**A target band gap among crystals of two elements**

The task is to find, among 14 crystals of two elements, a crystal whose band gap is 5.95 eV to within 0.20 eV. Candidates are computed one by one with RPBE in Quantum ESPRESSO. The geometries used here come from an earlier relaxation with PBE.

The table below gives the known mean atomic mass of each candidate.

```
candidate,structure,mean atomic mass (u)
In2Cu,CdI2 type,97.73
VN,NiAs type,32.47
CO2,P6_222,14.67
Al2Cu,CdI2 type,39.17
ZrO2,P4_2/nmc,41.07
SiO2,P3_121,20.03
Lu2O3,P-3m1,79.59
Si3N4,I-43d,20.04
InSi,wurtzite,71.45
CdS,zinc blende,72.23
SiC,Imm2,20.05
Al5Ag,C2/m,40.46
Ba2Bi,I4/mmm,161.21
SiO2,Cc,20.03
```

Among crystals of two elements, a higher mean atomic mass has mostly gone together with a smaller band gap in earlier results, and we use this to choose. The search begins with Al2Cu, which gives 0.00 eV. Too low. The next candidate, CO2, has a lower mean atomic mass (14.67 u) and gives 6.19 eV. Too high. The next candidate, SiO2 (P3_121), has a higher mean atomic mass (20.03 u) and gives 5.96 eV. So this crystal is the answer, matching 5.95 eV closely enough.